Which of 8 crystals of space group P1 has a density of 4.064 g/cm³, within 0.090 g/cm³? We calculate the density for one candidate at a time, using MACE-MPA-0+D3(BJ) in MACE.

The following table lists the mean atomic mass of the candidates, which is already known.

| candidate | mean atomic mass (u) |
|---|---|
| Al5In3O12 | 34 |
| TaNbO5 | 51 |
| GaInP6O18 | 25 |
| WTeS | 114 |
| MgZn3Si2Ge2O12 | 31 |
| In2CdSe3S | 87 |
| GaIn5As2P4 | 76 |
| YAl2Ga2InN6 | 40 |

For crystals of space group P1, earlier results show that the mean atomic mass and the density mostly rise together. So a higher mean atomic mass points to a higher density. I chose candidates with this in mind.

The search begins with WTeS. Its density is 8.756 g/cm³. The result is above the target. The next candidate should have a lower mean atomic mass. We choose GaInP6O18, at 25 u. It gives 3.287 g/cm³. From the last two results, a straight line suggests a mean atomic mass near 38 u. We take YAl2Ga2InN6, whose mean atomic mass is 40 u. The result is 5.315 g/cm³. We draw a straight line through the last two results. It meets the target at a mean atomic mass of about 31 u. The nearest remaining crystal is MgZn3Si2Ge2O12 (31 u). Its result is 4.479 g/cm³. The closest result was MgZn3Si2Ge2O12's, at 4.479 g/cm³. It is still outside the range where the wanted crystal should be. That range is 25 u to 31 u for the mean atomic mass, based on the results so far and the search rule. No untried candidate falls inside it, so the search ends here.